Density of AlRu (CsCl type) as a function of biaxial strain in the (110) plane

The runs below seek the biaxial strain in the (110) plane at which AlRu (CsCl type) has a density of 8.10 g/cm³, within 0.02 g/cm³. All of them were carried out with LDA in VASP. Calculations in this data set can be run only at -1.6, -0.8, 0, +0.8 and +1.6 %, and no intermediate settings are available.

The initial run is made at 0 % and gives 8.20 g/cm³. The result up to here was too high. Given that stretching a crystal usually lowers its density, the appropriate next setting was +0.8 %, and it gave 8.11 g/cm³. As this lies within the tolerance of the target, the search ended at this point.